A band gap of 1.059 eV, within 0.100 eV, is sought among 16 films that contain magnesium. Candidates are calculated one after another with HSE06 in the unnamed code. The mean nearest-neighbour distance of every candidate is known from earlier calculations. It is listed in the following table.

\begin{tabular}{lrrr}
\hline
candidate & crystal structure & film & mean nearest-neighbour distance (Å) \\
\hline
Mg3N2(11-20) & R-3c & 8.1 Å & 2.034 \\
MgVO3(110) & Cmcm & 18.6 Å & 1.795 \\
MgAg2GeTe4(100) & I-42m & 12.7 Å & 2.639 \\
Mg2SbN3(110) & Cmc2\_1 & 10.2 Å & 1.973 \\
MgZn2Hg2Te5(100) & I-4m2 & 8.9 Å & 2.686 \\
MgHgS2(010) & Cm & 8.2 Å & 2.421 \\
Mg2ZnSe2S(100) & Cmc2\_1 & 18.5 Å & 2.435 \\
MgCN2(11-20) & P6\_3/mmc & 6.5 Å & 1.435 \\
Ba2MgAs2(100) & Cmc2\_1 & 9.1 Å & 2.850 \\
MgGeO3(10-11) & R-3 & 8.2 Å & 1.844 \\
Mg2C(111) & antifluorite & 9.4 Å & 2.342 \\
Mg2AlAgS4(100) & I-42m & 8.5 Å & 2.295 \\
MgSiO3(110) & Cmcm & 10.3 Å & 1.795 \\
Sr2MgSb2(100) & Cmc2\_1 & 7.1 Å & 2.986 \\
MgSn2Pb2Se5(100) & Imm2 & 8.3 Å & 2.714 \\
Mg2InCuS4(100) & I-42m & 14.0 Å & 2.394 \\
\hline
\end{tabular}

Among films that contain magnesium, a larger mean nearest-neighbour distance mostly goes with a smaller band gap, according to earlier results. The search made use of this.

1. Mg2InCuS4(100) is calculated first. Its band gap comes out as 2.275 eV.
2. This lies above the target. A larger mean nearest-neighbour distance is needed. Ba2MgAs2(100) has 2.850 Å and gives 1.028 eV.

This crystal is the one sought. The search needed two runs in total.